Finding the biaxial strain in the (001) plane that gives LaAg (CsCl type) the volume per atom we want

Which biaxial strain in the (001) plane gives LaAg (CsCl type) a volume per atom of 27.963 Å³, to within 0.010 Å³? We find out by calculating with PBE in VASP 6.6.1. We can only run calculations at -1, 0, +1 and +2 %, so those are the settings we have to work with.

The first run, at 0 %, gives 28.118 Å³. Right now we are too high. Here the physics helps: stretching a crystal usually gives it more volume. That points us to −1 %, which gives 27.968 Å³. That is within the tolerance, so we stop here after two runs.